The question is: what share of Se replaced by Te brings the band gap of GeSe (single layer) to 0.766 eV, to within 0.020 eV? The calculations use PBEsol in SIESTA. For this question, the set of allowed settings is fixed: 0, 25, 50, 75 and 100 %.

The first run, at 100 %, gives 0.705 eV. The result of the first run, made at the edge of the range of settings, was below the target. This leaves settings on one side only. Of these, 50 % is run next, with the result 0.873 eV. The linear estimate from the last two runs is about 82 %. At 75 %, the nearest available setting, the result is 0.770 eV. No further runs are needed, because this value is within the tolerance. In total, the search took three runs.

The table below lists all runs described above, in the order in which they were made.

```
share replaced (%)  band gap (eV)
100                         0.705
50                          0.873
75                          0.770
```